Searching among crystals that contain carbon for a chosen density

The search covers 12 crystals that contain carbon, with the goal of a density of 7.493 g/cm³ within 0.300 g/cm³. One candidate at a time is calculated with PET-OMat-S, run in UPET 0.3.1.

For all candidates, the mean atomic mass is known in advance, as shown below.

```
candidate	structure	mean atomic mass (u)
HfTiC2	P6_3mc	63
Cr4GaInC2	P-6m2	52
ZrVC2	R-3m	42
NbCrCN	R3m	43
Zr5Al2C3	R-3m	55
Si4GeC5	I-4m2	25
Ta2W3CN4	P3m1	98
InCo3C	Pm-3m	61
SiGePbC	I2_12_12_1	80
TaV4WC6	P-6	53
Zr5CN4	C2/m	52
Ta2NbC3	C2/m	82
```

Among crystals that contain carbon, a higher mean atomic mass has mostly gone together with a higher density in earlier results, and the search uses this as a guide.

We begin with InCo3C, for which the calculation gives 8.964 g/cm³.

Since the last result is too high, Cr4GaInC2 is chosen next for its lower mean atomic mass of 52 u. The calculation gives 7.211 g/cm³.

With a result of 7.211 g/cm³, Cr4GaInC2 meets the target of 7.493 g/cm³. The search took two runs.